Search over pressure for the band gap of AlB2N3 (Cm)

For AlB2N3 (Cm), the pressure is sought at which the band gap equals 2.72 eV to within 0.01 eV. The runs are done with LDA in CP2K 2026.2. Runs are available only at 0, 3, 6 and 12 GPa.

At 6 GPa, the first result is 2.84 eV.

This is too high, and one run does not show which way to go. A second run at 3 GPa gives 2.89 eV.

A linear estimate points to roughly 13.2 GPa, so the next run is at the nearest setting, 12 GPa. It gives 2.72 eV.

The target of 2.72 eV is met within the tolerance, and the search is complete.

The table below lists all runs described above, in the order in which they were made.

| pressure (GPa) | band gap (eV) |
|---|---|
| 6 | 2.84 |
| 3 | 2.89 |
| 12 | 2.72 |